Calculations with rVV10 in the unnamed plane-wave code are used to determine the pressure at which SiPbP2 (R3m) has a volume per atom of 22.273 Å³, to within 0.200 Å³. It should be kept in mind that the calculations were restricted to 0, 2, 4 and 8 GPa.

Starting at 0 GPa, the result is 26.719 Å³. The current value is too high, and the physics offers a clear guide here: pressure lowers the volume per atom. Following this, the search turns to 2 GPa, where the value is 25.271 Å³. The last two runs, joined by a straight line, point to roughly 6.1 GPa. At 8 GPa, the closest setting available, the value is 22.285 Å³. That result is close enough to the target, so no further runs are needed. In total the search took three runs.